The question for IrRuSiGe (P4mm) is at which biaxial strain in the (001) plane its density reaches 11.81 g/cm³, within 0.01 g/cm³. We answer it with SevenNet-l3i5 calculations in SevenNet. We cannot choose the setting freely, because runs are possible only at -1, -0.5, 0, +0.5 and +1 %.

A first calculation at 0 % yields 11.75 g/cm³. Our current result is too low. We know from physics that stretching a crystal usually lowers its density. This points to -0.5 % as the next setting, and the calculation gives 11.78 g/cm³.

A linear estimate based on the last two runs places the target at roughly -1.00 %. At -1 %, the closest setting we can use, the result is 11.81 g/cm³. This is within the tolerance of the target, so the search ends here.